How the volume per atom of Y3Sc4N7 (C2/m) depends on share of Y replaced by Al: status of the search

My target is a volume per atom of 12.062 Å³ for Y3Sc4N7 (C2/m), with a tolerance of 0.100 Å³. I vary the share of Y replaced by Al and calculate each setting with PBE in VASP. I can only run calculations at the following settings: 0, 33.3, 66.7 and 100 %.

At 0 % I get 12.920 Å³.

Since the first value, taken at one end of the available settings, was too high, the remaining candidates all lie on a single side. Next comes 33.3 %, and it gives 12.117 Å³.

This result lies within the tolerance, and I ended the search at this point.